# Determination of the biaxial strain in the (0001) plane at which AlInP2 (P3m1) attains a target density

Calculations with PBE in the unnamed code were used to establish the biaxial strain in the (0001) plane at which AlInP2 (P3m1) attained a density of 3.592 g/cm³, with a tolerance of 0.004 g/cm³. The grid of settings comprised -0.5, 0, +0.5 and +1 % only.

The first run, at +1 %, gave 3.540 g/cm³.

The run so far had given a value that was too low. The next setting, +0.5 %, was taken on the side indicated because stretching a crystal usually lowers its density. It yielded 3.567 g/cm³.

A straight line through the last two runs reached the target at about +0.04 %. The nearest available setting was 0 %, which gave 3.594 g/cm³.

This agreed with the target of 3.592 g/cm³ within the tolerance, and no more runs were needed after three runs.

Each calculation reported in this section appears in the table below, in the order in which it was run.

| strain (%) | density (g/cm³) |
|---|---|
| 1 | 3.540 |
| 0.5 | 3.567 |
| 0 | 3.594 |